Required strain along [11-20] under uniaxial stress for a given band gap of La2O3 (P-3m1)

For La2O3 (P-3m1) I looked for the strain along [11-20] under uniaxial stress that gives a band gap of 3.68 eV, accepting a deviation of up to 0.01 eV. The calculations were done with PBEsol in VASP. Runs are available only at 0, +1, +2 and +3 %.

A first calculation at 0 % yields 3.78 eV. The first run was at the end of the setting range, and its value was too high. With only one direction left, I moved to +2 %, which gave 3.71 eV. The straight line through the last two results meets the target at about +2.9 %. At +3 %, the closest setting, the result is 3.68 eV. The run at +3 % gives 3.68 eV and meets the target. In total I needed three runs.